# Finding the biaxial strain in the (001) plane at which AlGa2As3 (Imm2) reaches a target density

This section determines which biaxial strain in the (001) plane brings the density of AlGa2As3 (Imm2) to 4.715 g/cm³ within 0.007 g/cm³, using PET-OMAD-S in UPET. Calculations are available only at -1.5, -0.75, 0, +0.75 and +1.5 %.

A first calculation at 0 % yields 4.748 g/cm³.

It is known that stretching a crystal usually lowers its density. Given a result that is too high, the search continued with +0.75 %, which gave 4.713 g/cm³.

The result is close enough to 4.715 g/cm³ to lie within the tolerance, so the search stops here.